The question for this part of the work was which of 8 crystals that contain gallium reaches a maximum zone-centre phonon frequency without LO shift of 704 cm⁻¹, within 20 cm⁻¹. We answered it with HSE06 calculations in the unnamed plane-wave code, one candidate after another. As a starting point, the bulk modulus of each candidate, obtained in earlier calculations, is given in the table below.

\begin{tabular}{lrr}
\hline
candidate & structure & bulk modulus (GPa) \\
\hline
GaIrO4 & I4\_1md & 255.6 \\
AlGa2Co2 & P-3m1 & 157.2 \\
GaIn4N5 & R-3m & 199.9 \\
GaAgO2 & R-3m & 155.7 \\
Al4GaN5 & R-3m & 275.2 \\
Al2GaSbAs2 & P3m1 & 65.7 \\
BaMgGa3 & I-4m2 & 45.0 \\
Ba3GaO & Pm-3m & 34.1 \\
\hline
\end{tabular}

The selection was guided by the trend seen earlier for crystals that contain gallium, in which a higher bulk modulus mostly comes with a higher maximum zone-centre phonon frequency without LO shift.

1. The search opened with AlGa2Co2, which gave 375 cm⁻¹.
2. This is too low, so we turned next to a crystal with a higher bulk modulus, namely Al4GaN5, whose bulk modulus is 275.2 GPa. It gave 868 cm⁻¹.
3. Following a straight line through the previous two results, we looked for a bulk modulus near 235.9 GPa. The best match left was GaIrO4, with 255.6 GPa, and it gave 777 cm⁻¹.
4. This is too high, so we turned next to a crystal with a lower bulk modulus, namely GaIn4N5, whose bulk modulus is 199.9 GPa. It gave 604 cm⁻¹.

After four runs, the search closes without finding the crystal it was looking for. The rule behind the search, applied to the results so far, calls for a bulk modulus between 199.9 GPa and 255.6 GPa, but no candidate that remains untried lies within those bounds. Of the crystals computed, GaIrO4 came closest, with 777 cm⁻¹.